Pressure required for a target elastic constant C12 in AlNi (CsCl type)

Calculations with PET-OMAD-S in UPET determine the pressure at which the elastic constant C12 of AlNi (CsCl type) comes to 171 GPa, within 2 GPa. Runs are available only at 0, 2.5, 5 and 7.5 GPa.

A first calculation at 0 GPa yields 140 GPa.

The starting setting lay at the limit of the range, and its value was below the target. All remaining candidates lay on one side of it. 5 GPa was tried next and gave 160 GPa.

A linear estimate from the last two results puts the target near 7.8 GPa. The closest setting is 7.5 GPa, which gives 171 GPa.

The target of 171 GPa is met within the tolerance, and the search is complete.